The surface energy of films that contain magnesium: finding a match to a target

The task: find which of 11 films that contain magnesium reaches a surface energy of 1.1 J/m², within 0.1 J/m², calculating one candidate at a time with MACE-MPA-0 in MACE.

Earlier calculations supply the following values of mean nearest-neighbour distance:

```
candidate,crystal structure,film,mean nearest-neighbour distance (Å)
MgCdTe2(110),I-42d,6.9 Å,2.78
MgScGaO4(11-20),R3m,8.2 Å,1.96
Mg3Te2Se(10-10),P6_3mc,11.7 Å,2.67
MgTe(10-10),wurtzite,12.0 Å,2.77
MgCu4P2(001),P4_2/mnm,5.6 Å,2.32
Li2LuMg(110),Heusler,10.0 Å,3.01
MgZn4CdO6(010),Cm,10.0 Å,1.98
MgZn2Cd3O6(10-10),P31m,10.1 Å,2.02
MgTi2O5(001),Cmcm,10.0 Å,1.86
Mg2Pb(111),antifluorite,4.0 Å,2.93
MgNb2O5(001),Cmcm,14.7 Å,1.94
```

Among films that contain magnesium, a larger mean nearest-neighbour distance mostly goes with lower values of surface energy, according to earlier results. The search uses this.

The search starts with Li2LuMg(110): 0.7 J/m². That is too low, so a crystal with a smaller mean nearest-neighbour distance comes next: MgCu4P2(001), with 2.32 Å. It gives 0.8 J/m². The value is too low, so MgTi2O5(001) is tried next for its smaller mean nearest-neighbour distance of 1.86 Å. It gives 1.1 J/m². This is the crystal that was looked for, and the search ends.